Tuning the lattice parameter c of ZnCd2S3 (Imm2) by pressure

Calculations with PET-OMat-S, run in UPET, were set up to find the pressure at which the lattice parameter c of ZnCd2S3 (Imm2) reached 5.751 Å, give or take 0.007 Å. Only a fixed set of settings was available for the simulations: 0, 1.5, 3 and 6 GPa.

The initial run was made at 3 GPa and gave 5.709 Å. With the current value too low, the search drew on a basic fact: pressure usually shortens the lattice parameters. Following it, the next run was made at 1.5 GPa and gave 5.747 Å. That settled it. The result lay within the tolerance, and two runs had been enough.